The aim here is to find the strain along [100] under uniaxial stress at which the band gap of W3MoTe4Se4 (Cm) reaches 0.850 eV within 0.010 eV, using optB88-vdW calculations in CP2K. The calculations start from structures that had already been relaxed with r2SCAN+D3(BJ). Runs are available at -1, 0, +1 and +2 % and at no other settings, which means the setting in question can only be one of these.

The initial run is made at 0 % and gives 0.869 eV. This is too high, and since one run alone does not show which way to go, a second run is made at +2 %, giving 0.951 eV. Since the result moved away from the target, the search turns to the other side, at -1 %, where the value is 0.821 eV. The search ended without a setting inside the tolerance. Between the neighbouring settings -1 % and 0 %, the results bracket 0.850 eV, yet both miss it by too much. The closest is 0 % with 0.869 eV, while linear interpolation places the target near -0.4 %.